Target: a mean nearest-neighbour distance of 1.948 Å ± 0.002 Å for Si4GeC3 (P6_3mc). Parameter varied: strain along [0001] under uniaxial stress. Method: PBEsol, VASP 6.6.1. No setting other than -4.5, -3, -1.5 and 0 % can be used in the runs.

An initial run at 0 % returns 1.970 Å. At this stage the result is too high, and stretching a crystal usually moves its atoms apart. Setting −3 % is therefore run next. It gives 1.949 Å. That lies within the tolerance, and no further runs are needed.